## Selection of a crystal with a target shear modulus from crystals of space group P6_3/mmc

Among 17 crystals of space group P6_3/mmc, a crystal is sought whose shear modulus equals 36.3 GPa to within 4.0 GPa. Candidates are calculated one after the other with PET-OMat-S in UPET 0.3.1.

Values of the mean nearest-neighbour distance, known from earlier calculations, are tabulated below for all candidates.

| candidate | mean nearest-neighbour distance (Å) |
|---|---|
| GaInO3 | 2.02 |
| LiZrTa | 2.75 |
| Hf3Ta2Si | 2.65 |
| Li3Sb | 2.71 |
| Zn3Pt2 | 2.58 |
| Co2Mo | 2.45 |
| La2Sn | 3.34 |
| AlMo3C2 | 2.23 |
| NaNbSe2 | 2.72 |
| Nb2Co3Ni | 2.50 |
| TiRe2 | 2.70 |
| HfAg3 | 2.94 |
| Hf4VN3 | 2.33 |
| Ti3CrC2 | 2.22 |
| SrIrAs | 2.74 |
| SrLi4 | 3.05 |
| Na3Bi | 3.21 |

In earlier results for crystals of space group P6_3/mmc, the mean nearest-neighbour distance and the shear modulus mostly move in opposite directions: a larger mean nearest-neighbour distance goes with a lower shear modulus. This is used to select candidates.

Starting with GaInO3, the calculation gives a shear modulus of 72.6 GPa. This is too high, so a crystal with a larger mean nearest-neighbour distance is taken next: Co2Mo, whose mean nearest-neighbour distance is 2.45 Å. It gives 108.5 GPa. Against the rule of thumb, Co2Mo lies further from the target than the previous candidate. The mean nearest-neighbour distance alone therefore does not determine the result, and the search proceeds. With the value too high, La2Sn is chosen next for its larger mean nearest-neighbour distance of 3.34 Å. Its result is 20.3 GPa. A straight line through the last two results puts the target at a mean nearest-neighbour distance of about 3.18 Å. Of those left, Na3Bi comes nearest (3.21 Å), and it gives 9.6 GPa. The result for Na3Bi moved away from the target, contrary to the rule of thumb, so the mean nearest-neighbour distance is evidently not the only factor. The search continues. With the value too low, HfAg3 is chosen next for its smaller mean nearest-neighbour distance of 2.94 Å. Its result is 29.5 GPa. A straight line through the last two results puts the target at a mean nearest-neighbour distance of about 2.85 Å. Of the remaining candidates, LiZrTa comes nearest (2.75 Å), and it gives 37.3 GPa. The search is complete, since this crystal meets the target, 36.3 GPa.